Which strain along [0001] under uniaxial stress gives GeC (P6_3/mmc) a band gap of 0.71 eV within 0.02 eV? Runs with G0W0@HSE06 in VASP 6.6.1 answer this. Geometries come from a relaxation with r2SCAN+rVV10. Calculations can be run at -3.6, -2.4, -1.2 and 0 % and at no other settings.

At 0 % the value is 1.07 eV. The first run used the extreme setting, and its value was too high, so only settings on one side remain. Next is −1.2 %, giving 0.96 eV. A straight line through the last two runs reaches the target at about −3.9 %. The nearest available setting, −3.6 %, gives 0.71 eV. That matches 0.71 eV within tolerance, and the search stops here, after three runs.